Suppose we want the volume per atom of ReSeS (P-3m1) to be 18.89 Å³, within 0.03 Å³. At which biaxial strain in the (0001) plane does this happen? We find out through calculations with r2SCAN+D3(BJ), run in VASP. Only 0, +1, +2 and +3 % are available as settings for the runs, and any answer must be chosen from among them.

A first run at 0 % gives us 18.71 Å³.
Because the current value is too low, we need to push it the other way. Here a basic physical fact helps: stretching a crystal usually gives it more volume. Following it, we choose +1 % and obtain 18.90 Å³.
That result is close enough to the target, 18.89 Å³, and the search ends after two runs.